Selection from elemental crystals by elastic constant C44

Among 8 elemental crystals, the aim is an elastic constant C44 of 16.47 GPa (tolerance 2.00 GPa). Candidates are calculated one by one using vdW-DF2 in SIESTA 5.4.2.

The table lists the mean nearest-neighbour distance for every candidate, taken from previous calculations.

| candidate | structure | mean nearest-neighbour distance (Å) |
|---|---|---|
| W | bcc | 2.804 |
| Sr | fcc | 4.143 |
| Si | diamond | 2.414 |
| Mg | hcp | 3.179 |
| Li | fcc | 3.003 |
| Mg | bcc | 3.087 |
| Ta | bcc | 2.915 |
| Sr | bcc | 4.047 |

The choice of the next candidate follows a trend seen in earlier results for elemental crystals: a larger mean nearest-neighbour distance mostly accompanies a lower elastic constant C44.

1. We start with Mg (hcp), which gives 19.86 GPa.
2. The value is too high. Next comes Sr (bcc), with a larger mean nearest-neighbour distance of 4.047 Å, giving 17.35 GPa.

No further candidates need to be examined, since this crystal meets the tolerance.